### Matching a wanted Debye temperature within crystals of four elements

Using VASP 6.6.1 with PBEsol, we calculate the Debye temperature of 10 crystals of four elements one by one until one comes to 421.66 K, within 10.00 K.

The table lists the mean nearest-neighbour distance for each candidate, taken from earlier calculations.

```
candidate	mean nearest-neighbour distance (Å)
BPS2O2 (C2)	1.6462
Sr2HfTaO6 (P4/mmm)	2.1885
ScGaAg2S4 (I-42m)	2.3583
NiPtSiGe (Pmc2_1)	2.3417
ZnCdRh4O8 (F-43m)	2.0370
MgCdSnS3 (P3m1)	2.6936
Li2Ga2TeS3 (C2)	2.3574
YGa2InO6 (R3)	2.0013
ScAlGa2N4 (Cmmm)	2.0800
BaSr3Sb2O (I4mm)	2.8896
```

For crystals of four elements, earlier results link a larger mean nearest-neighbour distance to a lower Debye temperature in most cases. Candidates are picked with this in mind.

Starting with Li2Ga2TeS3, we obtain 274.48 K. The result falls short of the target. We move to a smaller mean nearest-neighbour distance and take ZnCdRh4O8 (2.0370 Å), which yields 376.59 K. From the last two results, a linear estimate points to a mean nearest-neighbour distance of roughly 1.8956 Å. Among those left, YGa2InO6 is closest with 2.0013 Å. It returns 481.05 K. Status: no match found. The rule guiding the search, together with the results so far, puts the required mean nearest-neighbour distance between 2.0013 Å and 2.0370 Å. None of the candidates not yet computed lies there. Closest result: ZnCdRh4O8, with 376.59 K.